Which of 10 crystals of four elements has a band gap of 5.03 eV, within 0.20 eV? We calculate the band gap for one candidate at a time, with HSE06 in VASP 6.6.1. These calculations start from structures that were already relaxed with r2SCAN. Here are the candidates with their mean atomic mass, which is already known.

```
candidate,mean atomic mass (u)
AlHgAsSe (R3m),95.4
LuYSi2O7 (C2/c),39.3
AlGa5As2P4 (Cm),54.1
ZrHf2Pb3O9 (Cm),80.9
AlGa3In2As6 (Cm),76.3
Al2GaInP4 (Amm2),45.3
Cu2HgSiTe4 (Pmn2_1),108.3
Zn2CdHg3Te6 (P3m1),134.2
ZnAl4CdO8 (F-43m),29.6
Ga2InBAs4 (Pm),70.6
```

The choice follows a trend seen in earlier results for crystals of four elements. In these crystals, the band gap mostly falls as the mean atomic mass rises. A higher mean atomic mass usually means a smaller band gap. First up is Al2GaInP4, with a band gap of 2.16 eV. The result is below the target. We turn to a crystal with a lower mean atomic mass: ZnAl4CdO8, at 29.6 u. Its result is 5.04 eV. This crystal is the one that was sought, and the search stops.